This section asks what thickness of a film with (11-20) faces brings the band gap of ZnCdO2 (R3m) to 1.047 eV. A tolerance of 0.020 eV applies, and the calculations use PBE+D3(BJ) in SIESTA. Runs can be carried out at 5, 6.7, 8.4 and 10.1 Å, and at no other setting.

The initial run is made at 10.1 Å and gives 0.791 eV. The opening run, at an outermost setting, returned a value below the target. All remaining candidates lie on one side of it. The search continues with 6.7 Å, which gives 1.054 eV. With this value the target is reached within the tolerance. The search is complete.